## Selection from crystals that contain palladium by maximum zone-centre phonon frequency without LO shift

The task is to find, among 11 crystals that contain palladium, a crystal with a maximum zone-centre phonon frequency without LO shift of 304.89 cm⁻¹, within 3.00 cm⁻¹. Candidates are calculated one at a time with EAM in LAMMPS. The table lists the mean nearest-neighbour distance of the candidates, as obtained in earlier calculations.

| candidate | structure | mean nearest-neighbour distance (Å) |
|---|---|---|
| Co3Ni2Pd3 | Pmm2 | 2.58 |
| Co6CuPd | Pmm2 | 2.50 |
| Ni4PdPt | R-3m | 2.39 |
| FeCoPd | Pmm2 | 2.55 |
| Fe6PdPt | P4/mmm | 2.57 |
| Ni5Pd | P-6m2 | 2.51 |
| Fe4Co3Pd | Im-3m | 2.49 |
| PdPt4 | R-3m | 2.76 |
| CoPdPt | Imm2 | 2.64 |
| Fe2Co3Ni2Pd | Pmm2 | 2.51 |
| Fe2NiPd | P4/mmm | 2.60 |

Among crystals that contain palladium, those with a larger mean nearest-neighbour distance have mostly had a lower maximum zone-centre phonon frequency without LO shift in earlier results, and the search uses this as a guide.

1. Candidate 1 is FeCoPd, and the result is 265.46 cm⁻¹.
2. The result is too low. The next candidate, Fe4Co3Pd, has a smaller mean nearest-neighbour distance (2.49 Å) and gives 321.77 cm⁻¹.
3. Too high. Moving to a larger mean nearest-neighbour distance, the next candidate is Ni5Pd (2.51 Å), with a result of 297.37 cm⁻¹.
4. With the result too low, the search turns to a smaller mean nearest-neighbour distance. Co6CuPd, with 2.50 Å, gives 304.98 cm⁻¹.

The result agrees with the target of 304.89 cm⁻¹ within the tolerance. The search ends with this crystal.